### Finding the share of N replaced by C that gives HfN (rock salt) a specified density of states near the Fermi level

At which share of N replaced by C does the density of states near the Fermi level of HfN (rock salt) come to 0.127 states/eV per atom, within 0.008 states/eV per atom? Calculations with SCAN, carried out in VASP 6.6.1, are used to answer this. The geometries used here come from a relaxation carried out beforehand with PBEsol. Runs are possible at 0, 33.3, 66.7 and 100 %, and at no intermediate or other setting.

The first run, at 33.3 %, gives 0.237 states/eV per atom. This exceeds the target. To learn which way to go, a second run is made at 0 %, which gives 0.286 states/eV per atom. The last step took the result further from the target, so the search turns to 66.7 %, on the other side. It gives 0.168 states/eV per atom. A straight line through the last two runs reaches the target at about 90 %. The nearest available setting is 100 %, which gives 0.129 states/eV per atom. The result agrees with the target of 0.127 states/eV per atom within the tolerance, so the search is complete after four runs.